Target: a minimum direct gap of 1.91 eV (tolerance 0.01 eV) for TaNbAg2O6 (R3), to be reached by adjusting the biaxial strain in the (0001) plane. Method TPSS, code VASP. Geometries were taken from a prior relaxation with PBEsol. Only the settings 0, +1.2, +2.4 and +3.6 % are available for runs.

Run 1, at 0 %: 1.77 eV. Because the first run sat at the edge of the range and its value was too low, the search can only move in one direction. +2.4 % is next and yields 2.00 eV. From the last two runs, a linear estimate gives roughly +1.5 %. The closest setting that can be used is +1.2 %. It yields 1.91 eV. This matches the target within tolerance. Three runs in total.